The search runs over 10 cadmium-doped crystals. The target gap between filled and empty levels is 4.68 eV, within 0.20 eV. One candidate at a time gets an HSE06 calculation in the unnamed code. Earlier calculations already give the distance to the site's neighbours for each candidate. The table shows them.

| candidate | crystal structure | defect | mean distance to neighbours (Å) |
|---|---|---|---|
| Sc2S3 | Fddd | Cd-doped, cell of 40 atoms | 2.69 |
| La2O3 | P-3m1 | Cd-doped, cell of 45 atoms | 2.66 |
| ZnSe | zinc blende | Cd-doped, cell of 54 atoms | 2.61 |
| GaInCuAgSe4 | I-4 | Cd-doped, cell of 32 atoms | 2.66 |
| Ga2In5As5P2 | R3m | Cd-doped, cell of 56 atoms | 2.58 |
| LiNbO3 | R3c | Cd-doped, cell of 40 atoms | 2.23 |
| TiZnO3 | R-3 | Cd-doped, cell of 40 atoms | 2.26 |
| MgCu2GeTe4 | I-42m | Cd-doped, cell of 32 atoms | 2.81 |
| ZnCN2 | I-42d | Cd-doped, cell of 48 atoms | 2.21 |
| ZnGeSb2 | I-42d | Cd-doped, cell of 32 atoms | 2.77 |

For cadmium-doped crystals, a larger distance to the site's neighbours mostly goes with a smaller gap between filled and empty levels. That is what earlier results show. So it guides which candidate we pick.

We start with Cd-doped Ga2In5As5P2. The result is 0.00 eV. Below target. We go to Cd-doped ZnCN2, with its smaller distance to the site's neighbours of 2.21 Å, and get 4.67 eV. That is close enough to the target. This crystal is the one, and it took two runs to find.